Target: a mean nearest-neighbour distance of 2.853 Å, within 0.030 Å. The candidates are 10 crystals that contain indium. Their mean nearest-neighbour distance is calculated one by one with SevenNet-0 in SevenNet. Known values of the mean atomic mass for the candidates are these.

```
candidate          mean atomic mass (u)
Sr2VInO6 (Fm-3m)                   43.7
AlGaIn3P5 (R3m)                    59.6
AlGaIn2As4 (Pmm2)                  78.3
GaIn3N4 (Pm)                       58.8
ZnIn6SnN8 (P3m1)                   61.6
ScInSi2O7 (C2/c)                   29.8
In5Ag4Au3 (Cm)                    133.0
InBiSO2 (I4mm)                     77.6
GaIn2BiO6 (R3)                     60.4
AlGaInSb3 (Cm)                     96.1
```

Earlier results cover crystals that contain indium. In them, a larger mean nearest-neighbour distance usually accompanies a higher mean atomic mass. That trend guides which candidate comes next. A first calculation for AlGaInSb3 gives 2.725 Å. The result is below the target. So a crystal with a higher mean atomic mass comes next: In5Ag4Au3, at 133.0 u. It yields 2.844 Å. This is the crystal sought. The search is complete.